This part of the report searches for the biaxial strain in the (0001) plane that gives RuMo7N8 (P-3m1) a mean nearest-neighbour distance of 2.1374 Å, within 0.0008 Å, based on calculations with PBEsol in VASP 6.6.1. Only the settings -1.5, -1, -0.5 and 0 % were available for the runs.

At 0 %, the first calculation gives 2.1388 Å. It is known that stretching a crystal usually moves its atoms apart. As the current value was too high, this pointed towards -1 %, and that run returned 2.1313 Å. As the target is somewhere between the results at -1 % and 0 %, a run at -0.5 %, between the two, was made next, and the result is 2.1350 Å. Neither -0.5 % nor 0 % meets the tolerance, although the target of 2.1374 Å lies between their results and the two settings are neighbours. The closest result is 2.1388 Å, from 0 %. Drawing a straight line between both results gives about -0.18 % for the target.